### Finding a target formation energy within crystals that contain tungsten

Here 11 crystals that contain tungsten are searched for a formation energy of -0.2107 eV/atom, within 0.0200 eV/atom. PET-OMAD-S runs in UPET take them one after another.

Known from earlier calculations, the volume per atom values of the candidates are as follows.

```
candidate   structure  volume per atom (Å³)
TiW2Si3Ge3         Cm                14.307
NbWSi2C4         P3m1                11.802
TiRu5W4        P4/mmm                14.443
NbW              P3m1                17.105
Rh3W         P6_3/mmc                13.851
TaW              P2/m                16.582
TiWC             P3m1                12.284
NbW2Mo           C2/m                15.994
TaWMo            Amm2                16.128
ZrWC             P3m1                14.053
WSiGe            Cmmm                14.145
```

For crystals that contain tungsten, a larger volume per atom has mostly come with a higher formation energy in earlier results, and the choice uses this. To begin, ZrWC was calculated. It gives -0.4147 eV/atom. The last result is below the target, so the search moves to a larger volume per atom. TaWMo, with 16.128 Å³, gives -0.0955 eV/atom. Joining the last two results by a straight line points to a volume per atom of roughly 15.379 Å³. NbW2Mo lies nearest with 15.994 Å³ and yields -0.0413 eV/atom. The result for NbW2Mo moved away from the target, against the rule of thumb. Volume per atom is not all that counts. To bring the value down, the next candidate has a smaller volume per atom: TiRu5W4 (14.443 Å³). It returns -0.0427 eV/atom. Too high. A crystal with a smaller volume per atom comes next: WSiGe, at 14.145 Å³. It gives -0.2114 eV/atom. That matches -0.2107 eV/atom within the tolerance, so this is the crystal.